### Biaxial strain in the (0001) plane required for a given mean nearest-neighbour distance in GeTe (R3m)

The biaxial strain in the (0001) plane at which GeTe (R3m) attains a mean nearest-neighbour distance of 2.8453 Å, within 0.0030 Å, is sought through calculations with r2SCAN in VASP. The runs are restricted to -2, -1, 0, +1 and +2 %.

At -2 % the result is 2.7865 Å. The value so far is too low. Since stretching a crystal usually moves its atoms apart, the next run uses 0 %, which gives 2.8144 Å. A straight line through the last two runs reaches the target at about +2.2 %, and the nearest available setting, +2 %, gives 2.8438 Å. The result matches the target of 2.8453 Å within the tolerance, so the search ends after three runs.